It was to be determined which of 14 single layers that contain selenium has an electron affinity of 4.437 eV within 0.060 eV. Candidates were calculated one after the other using Quantum ESPRESSO 7.5 at the PBE level. From earlier calculations, the following values of band gap are available for the candidates.

```
candidate	band gap (eV)
Sn2Se3S	0.77
La2MnTe2Se2	0.90
Sc2Se2S	1.31
Al2SeS	2.03
AlGa5Te5Se	1.36
Zr2TiSe3S3	0.37
Y2Se3	2.09
Pt2SnSe6	1.05
Zr2TiSe6	0.15
MnSb2Te2Se2	0.46
MnPtSe2S2	0.44
As2Se2S	1.87
MnBi2Te2Se2	0.62
La2Se2S	2.22
```

For single layers that contain selenium, it was found earlier that the electron affinity is mostly smaller where the band gap is larger. This trend is used in selecting candidates.

The search was started with Sn2Se3S. Its electron affinity was found to be 5.376 eV. A result above the target was obtained, so Al2SeS was selected, having a larger band gap of 2.03 eV. The calculation gave 4.001 eV. A linear estimate from the last two results indicated a band gap of about 1.63 eV. The nearest remaining candidate, As2Se2S (1.87 eV), yielded 3.733 eV. For As2Se2S, the deviation from the target increased, in contradiction to the rule of thumb. Factors other than the band gap must contribute, and further candidates were considered. A result below the target was obtained, so Pt2SnSe6 was selected, having a smaller band gap of 1.05 eV. The calculation gave 4.419 eV. The target of 4.437 eV is thus met within the tolerance, and the search is concluded after four runs.